## Finding the biaxial strain in the (010) plane at which Pd2TeSe3 (P2_1) reaches a given density

Here it is shown how the biaxial strain in the (010) plane can be found at which the density of Pd2TeSe3 (P2_1) equals 7.84 g/cm³ to within 0.01 g/cm³. Each run is a calculation with PBEsol in Quantum ESPRESSO 7.5. For this question, the settings at which runs can be carried out are -2.25, -1.5, -0.75 and 0 %, and no others.

At 0 %, the first run gives 7.79 g/cm³.

The result obtained so far is too low. This can be corrected by using the fact that stretching a crystal usually lowers its density. On that basis -1.5 % is chosen, giving 7.88 g/cm³.

A straight line through the last two runs reaches the target at about -0.83 %. The nearest setting available is -0.75 %, where 7.84 g/cm³ is obtained.

The result is close enough to the target, 7.84 g/cm³, and no further runs are needed. In total, three runs were made.